### Setting the mean nearest-neighbour distance of Ni2Cu5 (C2/m) through the biaxial strain in the (001) plane

Calculations with PBE in GPAW are used to find the biaxial strain in the (001) plane that brings the mean nearest-neighbour distance of Ni2Cu5 (C2/m) to 2.4685 Å, within 0.0030 Å. Calculations are available only at the following settings: -3, -2, -1 and 0 %.

The search begins at 0 %, with a result of 2.5189 Å. Because stretching a crystal usually moves its atoms apart and the value so far is too high, -1 % is the setting to try next. It gives 2.5133 Å.

The direction was right and the distance too short. At -2 %, the value is 2.4908 Å. A straight line through the two latest runs gives about -3.0 %. Rounded to the nearest setting, -3 %, the run yields 2.4685 Å. The target of 2.4685 Å is thus met within the tolerance, and the search stops here.